Target mean nearest-neighbour distance of VMn (CsCl type): scan over shear strain between [001] and [110]

The question was at which shear strain between [001] and [110] the mean nearest-neighbour distance of VMn (CsCl type) would come to 2.457 Å, with a tolerance of 0.003 Å. Calculations with PBEsol in Quantum ESPRESSO were used to answer it. Runs could be carried out only at 0, +1.8, +3.6 and +5.4 %.

We started at +5.4 %, which gave 2.394 Å. The first result, obtained at the end of the available range, was too low. Only one direction was left to search, and +3.6 % was tried next. It gave 2.415 Å.

Drawing a straight line through the last two results gave about 0.0 % for the target. The run at 0 %, the nearest possible setting, gave 2.457 Å. With this result inside the tolerance, the search was complete after three runs.